What biaxial strain in the (001) plane puts the band gap of Si2GeO6 (C2) at 5.38 eV? Within 0.01 eV is good enough. We try settings one by one with LAK in VASP 6.6.1. Before these runs, the structures had already been relaxed, using PBEsol. We can't pick any setting we like. We can run at -2.4, -1.2, 0, +1.2 and +2.4 %, and only there.

The first run is at 0 %, and it gives 5.51 eV. That's too high. One run doesn't tell us which way to go. So we try -1.2 % next. It gives 5.57 eV. Put a straight line through those two points. The target sits at roughly +2.6 %. We run +2.4 %, the nearest setting, and get 5.38 eV. This one is within the tolerance. So we are finished. It took three runs.